Looking for a target ionisation energy among films that contain oxygen

The question here is which of 14 films that contain oxygen has an ionisation energy of 6.5 eV, within 0.2 eV. We calculate the ionisation energy for one candidate at a time with HSE06 in VASP 6.6.1. The structures used here come from an earlier relaxation with PBEsol.

Here is the band gap of each candidate, taken from earlier calculations.

| candidate | crystal structure | film | band gap (eV) |
|---|---|---|---|
| YVO4(110) | I4_1/amd | 10.1 Å | 4.279 |
| ScNbO4(001) | P2/c | 10.1 Å | 4.600 |
| HfNb2O6(001) | P4_2/mnm | 4.5 Å | 2.990 |
| Mg2ZnCdO4(11-20) | P3m1 | 5.0 Å | 3.287 |
| Mg2ZnO3(10-10) | P-3m1 | 7.8 Å | 1.169 |
| TiO2(110) | I4_1/amd | 8.0 Å | 4.140 |
| KTi2AlO6(110) | Amm2 | 6.4 Å | 1.532 |
| LiAlO2(001) | P4_12_12 | 7.8 Å | 5.404 |
| ZnO(10-10) | wurtzite | 11.2 Å | 2.488 |
| Li9CuO5(311) | – | 14 Å, Cu at the surface | 3.043 |
| RbTcO4(001) | I4_1/a | 13.1 Å | 4.902 |
| LiGaO2(100) | Pna2_1 | 5.4 Å | 5.045 |
| AgIO4(100) | I-42m | 7.8 Å | 1.491 |
| Al2O3(001) | C2/m | 10.9 Å | 4.415 |

To choose among the candidates, we lean on earlier results for films that contain oxygen. In those, a larger band gap mostly came with a higher ionisation energy.

We start with Al2O3(001), which gives 7.8 eV.

To bring the value down, we choose a crystal with a smaller band gap, namely Li9CuO5(311) (3.043 eV). The result is 4.1 eV.

Drawing a straight line through the last two points, the target should be near a band gap of 3.933 eV. We take TiO2(110) (4.140 eV), the nearest one left, and get 8.0 eV.

A linear estimate from the last two results points to a band gap of roughly 3.718 eV. The closest remaining candidate is Mg2ZnCdO4(11-20), at 3.287 eV, which gives 6.6 eV.

This crystal meets the target of 6.5 eV within the tolerance, and the search ends.